We now use VASP 6.6.1 and PBE to find out at what strain along [010] under uniaxial stress the volume per atom of AlGaO3 (C2/m) comes to 10.563 Å³, allowing a tolerance of 0.010 Å³. Runs are possible at -3, -1.5, 0, +1.5 and +3 %, and at no other settings in between or beyond these.

The first run, at 0 %, gives 10.421 Å³. With the value currently too low, we can use the fact that stretching a crystal usually gives it more volume. This points us to +1.5 %, which gives 10.490 Å³. The last two runs define a straight line, which crosses the target near +3.1 %. The closest setting on offer is +3 %. It gives 10.557 Å³. That is close enough to the target of 10.563 Å³, and we can stop.